Finding the share of Ni replaced by Pt that gives AlNi (CsCl type) the wanted volume per atom

At which share of Ni replaced by Pt does the volume per atom of AlNi (CsCl type) reach 12.2 Å³, within 0.1 Å³? We answered this with calculations using LDA in GPAW 26.7.0. The available runs are restricted to 0, 25, 50, 75 and 100 %, and intermediate settings were not computed.

The search began at 0 %, where the value is 11.4 Å³.

With the first run at an extreme setting giving too low a value, there was only one way to go, and 25 % was run next, giving 12.2 Å³. That is close enough to the target, 12.2 Å³, and the search stops here after two runs.